Here the question is which of 12 crystals that contain tellurium gives a Debye temperature of 252 K. A deviation of 5 K is allowed. The Debye temperature is calculated candidate by candidate, using PBEsol in VASP. For each candidate, the mean atomic mass is known in advance. It is shown below.

| candidate | structure | mean atomic mass (u) |
|---|---|---|
| BeCd3TeSe3 | P3m1 | 88.84 |
| GeSn2Te2Se | P3m1 | 107.37 |
| Sr4TeS3 | Pm-3m | 71.78 |
| Mg2TeSe | R3m | 63.80 |
| MgCdHgTe3 | P3m1 | 120.02 |
| MgZn2BeTe4 | P3m1 | 84.31 |
| AlCd2AuTe4 | I-42m | 119.90 |
| Cd2TeS | P3m1 | 96.12 |
| Ba2CaTeO6 | Fm-3m | 53.83 |
| MgCd2HgTe4 | I-4 | 120.01 |
| Zn4TeSe2S | P-42m | 72.39 |
| Mg2TeS | Cm | 52.07 |

For crystals that contain tellurium, earlier results link two properties. When the mean atomic mass is higher, the Debye temperature is mostly lower. The search follows this trend. First comes Sr4TeS3. Its result is 290 K. Too high. The next candidate needs a higher mean atomic mass. That is MgZn2BeTe4, at 84.31 u. Its result is 223 K. A linear estimate points to a mean atomic mass of roughly 78.89 u. Of the remaining crystals, Zn4TeSe2S is closest, with 72.39 u. The calculation gives 273 K. Consider where the search now stands. Judging by the results and the search rule, the wanted mean atomic mass lies between 72.39 u and 84.31 u. Every candidate still untried falls outside this interval. The best result so far is that of Zn4TeSe2S. It reached 273 K. The search therefore closes without a match.